Matching a set band gap within crystals of space group I-4

Target: a band gap of 4.399 eV, give or take 0.200 eV. Candidates: 11 crystals of space group I-4. Method: AM05 in VASP, one crystal per run.

Known mean nearest-neighbour distances of the candidates, from earlier calculations:

```
candidate   mean nearest-neighbour distance (Å)
MgAlGaSe4                                2.4348
LuYV2O8                                  1.8301
Na2AlGaS4                                2.3952
CaZrTiPbO6                               2.0879
Hf2SiGeO8                                1.7947
BPO4                                     1.4779
InCuGeSe4                                2.4249
K2BaGeO4                                 2.1101
BAsO4                                    1.5128
Be2SiSnN4                                1.8091
BNO4                                     1.3942
```

Earlier results for crystals of space group I-4 show that those with a larger mean nearest-neighbour distance mostly have a smaller band gap. That guides the choice here.

Starting with BNO4, we get a band gap of 6.457 eV. Above target. Next is Be2SiSnN4, with a larger mean nearest-neighbour distance of 1.8091 Å. Result: 2.913 eV. On a straight line through the last two points, the target needs a mean nearest-neighbour distance of roughly 1.6351 Å. Nearest among those left: BAsO4, at 1.5128 Å. It gives 4.496 eV. That settles it. This crystal is the one looked for.